Task: find the biaxial strain in the (001) plane at which the density of AlAs (zinc blende) reaches 3.783 g/cm³, within 0.006 g/cm³. Calculations use r2SCAN in VASP. Results can be obtained only for -3, -2, -1 and 0 %.

Start at 0 %. Result: 3.701 g/cm³. It is known that stretching a crystal usually lowers its density. The value is too low, so -1 % is the next setting. It gives 3.741 g/cm³. A linear estimate puts the target near -2.0 %. The run at -2 %, the nearest available, gives 3.783 g/cm³. This falls within the tolerance, and the search is done.